The task for VSn3O8 (Immm) is to find the share of Sn replaced by Nb that brings its lattice parameter b to 6.766 Å, within 0.007 Å, using r2SCAN calculations in VASP. Runs can be done at 0, 33.3, 66.7 and 100 % only.

At 0 %, the first calculation returns 6.625 Å. With the starting run at the edge of the range and its value too low, all remaining candidates lie on one side. Result for 33.3 %: 6.669 Å. Going further in the same direction, to 66.7 %, gives 6.710 Å, since the last step did not go far enough. Right direction, too short a step. Moving on to 100 % gives 6.768 Å. This meets the tolerance. Search finished. Exactly 6.766 Å would correspond to about 98.9 %, interpolated between runs.